## Finding the pressure that gives KBiO2 (R-3m) a chosen volume per atom

We want to know the pressure at which KBiO2 (R-3m) has a volume per atom of 17.40 Å³, to within 0.08 Å³. The runs below were done with PET-OMat-S in UPET. Keep in mind that runs exist for 0, 2.5, 5 and 7.5 GPa only.

We start at 5 GPa, which gives 16.85 Å³. The value so far is too low. Since pressure lowers the volume per atom, the next run moves to 2.5 GPa, which gives 17.36 Å³. That is close enough to the target of 17.40 Å³, and the search ends after two runs.